**Screening crystals that contain oxygen for a target maximum zone-centre phonon frequency without LO shift**

Which of 10 crystals that contain oxygen reaches a maximum zone-centre phonon frequency without LO shift of 700.3 cm⁻¹, within 20.0 cm⁻¹? Candidates are calculated one after another with PBE in VASP.

The table lists the mean nearest-neighbour distance of every candidate, taken from earlier calculations.

| candidate | mean nearest-neighbour distance (Å) |
|---|---|
| PdAs2O6 (P-31m) | 1.9145 |
| Ca4As2O (I4/mmm) | 2.5846 |
| Li2TaAsO6 (P4/m) | 1.9683 |
| NaLuO2 (I4_1/amd) | 2.2375 |
| AgBiO2 (Pmc2_1) | 2.2749 |
| AlAgO2 (P6_3/mmc) | 1.9855 |
| Sr2ScNbO6 (P4/mmm) | 2.1485 |
| LiAlO2 (R3m) | 1.8955 |
| TiGeO4 (Cmmm) | 1.9297 |
| TaSi2BiO8 (I-4m2) | 1.7488 |

For crystals that contain oxygen, earlier results link a larger mean nearest-neighbour distance to a lower maximum zone-centre phonon frequency without LO shift in most cases. This trend guides which candidate comes next.

Ca4As2O is calculated first and gives 408.2 cm⁻¹. The value is too low. NaLuO2, whose mean nearest-neighbour distance is smaller at 2.2375 Å, gives 431.7 cm⁻¹. To raise the value, PdAs2O6 (mean nearest-neighbour distance 1.9145 Å, so smaller) is tried: 641.8 cm⁻¹. The last two results, joined by a straight line, point to a mean nearest-neighbour distance of about 1.8246 Å. Next is LiAlO2 (1.8955 Å): 751.1 cm⁻¹. Search closed without a match after four runs. The results so far and the search rule indicate that the wanted crystal should have a mean nearest-neighbour distance between 1.8955 Å and 1.9145 Å. None of the untried candidates falls in that interval. Closest result: LiAlO2, at 751.1 cm⁻¹.